Using the unnamed code with PBEsol, the bulk modulus is calculated for one candidate at a time, to find which of 11 crystals that contain magnesium has a value of 175 GPa, within 5 GPa. The formation energy of each candidate is already known from earlier calculations and is listed in the table below.

```
candidate	structure	formation energy (eV/atom)
Mg3ZnSi2	Pn-3m	-0.07
MgZnCdSnO4	Pmmm	-1.34
Na2Mg2SbP	Cm	-0.38
Mg2ZnCdSe4	P3m1	-0.90
MgGa2SnN4	Pm	-0.45
NaMg2AlTe4	I-42m	-0.71
MgZn5O6	P3m1	-1.67
MgTi2PbO6	Pmm2	-2.60
Mg2Bi3SbO12	Cmm2	-1.43
Mg4SiGeO8	F-43m	-2.61
MgZn4Te5	I-4m2	-0.48
```

Among crystals that contain magnesium, the bulk modulus has mostly been found to decrease as the formation energy becomes higher in earlier results, so this helped decide which candidate to try next.

The search starts with Mg2ZnCdSe4, which gives 52 GPa. This is too low, so the next candidate has a lower formation energy: Mg4SiGeO8, with -2.61 eV/atom. It gives 174 GPa. This matches the target of 175 GPa within the tolerance, so the search among the crystals ends here.